We have 13 crystals of three elements. We want one with a band gap of 4.31 eV, give or take 0.10 eV. Each candidate is calculated separately with TASK in GPAW. Before these calculations, the structures were relaxed. The method used for that step was PBEsol. Here are the candidates with their mean atomic mass. These values are known in advance.

| candidate | structure | mean atomic mass (u) |
|---|---|---|
| Zn4TeSe3 | P-43m | 78 |
| Li8TiO6 | R-3 | 13 |
| GePb2Se3 | P3m1 | 121 |
| GeSnO4 | Cmmm | 43 |
| Ca2PI | R-3m | 60 |
| Ge5SnN8 | I-4 | 42 |
| BaZrO3 | cubic perovskite | 55 |
| Cd2AsCl | R3m | 84 |
| Sc2GaN3 | P-3m1 | 34 |
| Zn2TeS | P-4m2 | 73 |
| Mg3Cd3P4 | P-42m | 53 |
| ZrTiO4 | I-4m2 | 34 |
| Cd3HgTe4 | P3m1 | 131 |

Earlier results for crystals of three elements show a trend. Those with a higher mean atomic mass mostly have a smaller band gap. We use this to guide our choice.

First we calculate Cd2AsCl. The result is 0.15 eV.

The target is higher than this. We move to a crystal with a lower mean atomic mass. That is Sc2GaN3, at 34 u. The result is 1.56 eV.

The result is below what we want. We turn to Li8TiO6, which has a lower mean atomic mass of 13 u. Its calculation gives 4.31 eV.

This is the crystal we were looking for. The search stops here.